This part of the data set records a search for the strain along [100] under uniaxial stress that brings the density of RuSn2 (I4/mcm) to 9.39 g/cm³, to within 0.01 g/cm³, using calculations with PBEsol in CP2K. Runs can be carried out at -2.4, -1.6, -0.8 and 0 % and at no other settings.

The first run, at 0 %, gives 9.30 g/cm³. The result up to here was too low. Given that stretching a crystal usually lowers its density, the appropriate next setting was -1.6 %, and it gave 9.36 g/cm³. Drawing a straight line through the two most recent results puts the target at about -2.40 %. The closest setting that can be used is -2.4 %, which gives 9.39 g/cm³. This is within the tolerance of the target, so the search ended here after three runs.